## Matching a wanted effective hole mass within crystals of space group I-4

Question: which of 9 crystals of space group I-4 has an effective hole mass of 0.305 mₑ, within 0.060 mₑ? The effective hole mass is calculated one candidate at a time with PBE in VASP. The table lists the band gap of each candidate, taken from earlier calculations.

| candidate | band gap (eV) |
|---|---|
| LiAlSn2P4 | 1.13 |
| Cu2HgSiS4 | 0.65 |
| VBi2AsO8 | 2.42 |
| TiSiO4 | 4.00 |
| LuV2BiO8 | 2.35 |
| Al5Sb4As | 1.28 |
| Si5PbN8 | 1.96 |
| ZrHfTi2O8 | 3.14 |
| AlGa4P5 | 1.67 |

For crystals of space group I-4, earlier results link band gap and effective hole mass: where the band gap is larger, the effective hole mass is mostly larger as well. This sets the order of the search. The first candidate is VBi2AsO8. Its effective hole mass comes out as 1.206 mₑ. Too high, so a crystal with a smaller band gap is next: LiAlSn2P4 (band gap 1.13 eV). It gives 0.289 mₑ. This crystal is the one that was looked for, and the search ends.